The task is to find, among 12 crystals that contain germanium, one whose band gap is 1.696 eV, within 0.070 eV. I calculate candidates one by one with WC in GPAW 26.7.0. The structures come from an earlier relaxation with PBEsol, not with the method used here.

For each candidate, the mean atomic mass is already known. The table gives it.

```
candidate         mean atomic mass (u)
Ge2SiN4 (P2_1/m)                 32.77
ZrSi3Ge2N8 (C2)                  30.91
Li2WGeO6 (P4/m)                  36.63
GeSnO4 (I-4m2)                   42.56
SiGe (C2/c)                      50.36
SiGeSn2O8 (Pmmm)                 38.84
Ge5Sn3 (P-43m)                   89.91
BaNi2GeAs (C2/m)                 80.45
Ge3Sn (P-4m2)                    84.15
GePbO4 (Pmn2_1)                  57.30
Ge3SnSe8 (P-4)                   80.70
Pd2Pt2Si3Ge (Pm)                 94.99
```

I let earlier results for crystals that contain germanium guide the choice. In those, the band gap is mostly smaller where the mean atomic mass is higher. My first calculation is for Ge3SnSe8 and gives 1.319 eV. Too low, so I move to a lower mean atomic mass. BaNi2GeAs has 80.45 u and comes out at 0.000 eV. Against the rule of thumb, BaNi2GeAs takes me further from the target. Clearly more than the mean atomic mass matters. Since the result lies below the target, I pick Li2WGeO6, whose mean atomic mass is lower at 36.63 u. It gives 1.651 eV. That does it: Li2WGeO6 gives 1.651 eV, within range of 1.696 eV.